This section determines the pressure for which the lattice parameter a of AlB3N4 (Imm2) is 2.6205 Å within 0.0007 Å. All runs use PET-OMAD-S+D3(BJ) in UPET. Runs are available at 0, 1, 2 and 4 GPa and at no intermediate or further settings.

Starting at 0 GPa, the calculated value is 2.6288 Å. Because pressure usually shortens the lattice parameters, a value that is too high indicates which side to search. The next setting was 2 GPa, and the result was 2.6210 Å. This meets the target within the tolerance. The search stops here, with two runs made in total.